Finding the biaxial strain in the (0001) plane that gives KZnP (P6_3/mmc) the wanted minimum direct gap

I looked for the biaxial strain in the (0001) plane at which KZnP (P6_3/mmc) has a minimum direct gap of 1.576 eV, within 0.005 eV. The runs used HSE06@PBE in GPAW. The structures were relaxed first, with PBE. These calculations used them as they were. We can only run it at -1, 0, +1 and +2 %.

First I tried +1 %. The result was 1.647 eV.

The value was too high. With one point I didn't know the direction, so I tried −1 %. That gave 1.677 eV.

That went the wrong way. So I tried +2 %, on the other side. It gave 1.573 eV.

This lies within the tolerance of the target. The search took three runs.